Screening crystals that contain lithium for a target volume per atom

This search covers 11 crystals that contain lithium. The target is a volume per atom of 7.2 Å³, within 0.4 Å³. MACE-MPA-0 calculations in MACE are run for one candidate at a time.

For every candidate, the mean atomic mass is known in advance. It is listed below.

| candidate | structure | mean atomic mass (u) |
|---|---|---|
| Li4InAg3S4 | P-43m | 49.54 |
| Li2LaAl | Heusler | 44.94 |
| Li2MnCoAs2 | P-4m2 | 46.27 |
| Li2InAg | F-43m | 59.14 |
| Ca2LiTl | Heusler | 72.87 |
| LiBO2 | I-42d | 12.44 |
| Li2VF6 | P-31m | 19.87 |
| Li2Mn3CoO8 | R-3m | 26.12 |
| Li12Bi4SO11 | Amm2 | 40.26 |
| LiBSe2 | R3m | 43.92 |
| Na2Li4InSb | R-3m | 38.79 |

For crystals that contain lithium, earlier results link the mean atomic mass and the volume per atom. Where the mean atomic mass is higher, the volume per atom is mostly larger. This guides the selection.

1. The calculation for Li2LaAl comes first. It yields 21.0 Å³.
2. The target is lower than this result. A candidate with a lower mean atomic mass is therefore chosen. Li2VF6, at 19.87 u, gives 10.9 Å³.
3. Too high, so we move to a lower mean atomic mass. The candidate is LiBO2, at 12.44 u. The calculation yields 7.4 Å³.

This crystal meets the requirement. The search ends after three runs.